We seek the biaxial strain in the (001) plane at which MgSn5O6 (P4mm) has an in-plane stress of -3.1 GPa. A deviation of 0.3 GPa is accepted. The in-plane stress is calculated with r2SCAN+D3(BJ), using VASP 6.6.1. The choice of setting is limited. A run can be made at -1.5, -0.75, +0.75 and +1.5 % only.

The first setting is +1.5 %. It gives 2.7 GPa.

The current value is too high. We recall that more stretching needs more tensile stress. This points to -0.75 % as the next setting, and the calculation gives -1.5 GPa.

A straight line through the last two runs reaches the target at about -1.61 %. The nearest available setting is -1.5 %. It gives -3.1 GPa.

The result is close enough to -3.1 GPa. The search is complete after three runs.